Among 11 crystals of space group P-4m2, one with a minimum optical phonon frequency of 59.58 cm⁻¹ (tolerance 5.00 cm⁻¹) is sought. Each candidate is calculated separately, PET-OMat-S in UPET. Known bulk moduli of the candidates, from earlier calculations:

| candidate | bulk modulus (GPa) |
|---|---|
| TiV3Cr8 | 204 |
| Hf2AgSb3 | 87 |
| Cu7Ag2Pd3 | 137 |
| Zn2TeSe | 48 |
| MnHgTe2 | 36 |
| LiAgPbN2 | 70 |
| Li12CrMoN8 | 83 |
| MnCoNi3Pd3 | 155 |
| Fe3Pd3Pt2 | 142 |
| Pt2NCl | 121 |
| NbFeN2 | 89 |

The choice of candidates follows a trend seen earlier for crystals of space group P-4m2. Those with a higher bulk modulus mostly have a higher minimum optical phonon frequency. First candidate: NbFeN2, minimum optical phonon frequency 142.33 cm⁻¹. Above target. Next is MnHgTe2, with a lower bulk modulus of 36 GPa: 30.03 cm⁻¹. A linear estimate puts the target at a bulk modulus of about 50 GPa. Zn2TeSe comes nearest with 48 GPa and yields 56.96 cm⁻¹. The result is close enough to 59.58 cm⁻¹, and the search ends with this crystal.